The question is at which biaxial strain in the (010) plane the strain normal to the plane of FeCoB2 (Pmn2_1) reaches 0.67 %, within 0.10 %. We answer it with MACE-MPA-0 calculations in MACE. The settings we can actually compute are -1.5, -0.75, +0.75 and +1.5 %, and no others.

Run one, at +1.5 %: -1.27 %. The value so far is too low. Since a crystal that is stretched in a plane usually gets thinner across it, the next setting to try is +0.75 %, and it gives -0.65 %. A linear estimate through the last two runs points to about -0.85 %. We run the nearest setting, -0.75 %, and obtain 0.68 %. That is inside the tolerance. No further runs are needed.